The change in volume per atom of Ge2TeSe (P4/mmm) as a function of pressure: work so far

The question for Ge2TeSe (P4/mmm) is at which pressure its change in volume per atom reaches −3.03 %, within 0.10 %. We answer it with PBEsol calculations in GPAW. The setup allows runs at 0.5, 1, 1.5 and 2 GPa only, and nothing in between.

A first run at 0.5 GPa yields −0.78 %. The first run already used the setting at the end of the range, and its value came out too high. Only settings on one side remain, so the next run used 1.5 GPa, which gave −2.31 %.

A linear estimate from the two most recent runs gives about 1.97 GPa. The nearest available setting is 2 GPa, which yields −3.02 %. That result falls inside the tolerance, and the search ends after three runs.

The following table gives every run from this report, listed in the order in which it was done.

| pressure (GPa) | change in volume (%) |
|---|---|
| 0.5 | −0.78 |
| 1.5 | −2.31 |
| 2 | −3.02 |